**Search over biaxial strain in the (0001) plane for the wanted density of CoCuPt (P3m1)**

We want the biaxial strain in the (0001) plane at which the density of CoCuPt (P3m1) comes to 13.20 g/cm³, give or take 0.05 g/cm³, and we are finding it with PBE in VASP 6.6.1. Only 0, +1.5, +3 and +4.5 % are open to us as settings for the runs.

At 0 %, the starting point, the result is 13.34 g/cm³.

So far the result is too high. Since stretching a crystal usually lowers its density, we moved to +3 % next, and that gave 12.85 g/cm³.

Following a straight line through the last two runs, the target should be near +0.9 %. At +1.5 %, the nearest setting available, we get 13.08 g/cm³.

This search finds no suitable setting. The results for 0 % and +1.5 %, which are neighbours, enclose 13.20 g/cm³ without either falling inside the tolerance. +1.5 % gets closest, with 13.08 g/cm³, and a linear interpolation suggests about +0.8 % would be needed.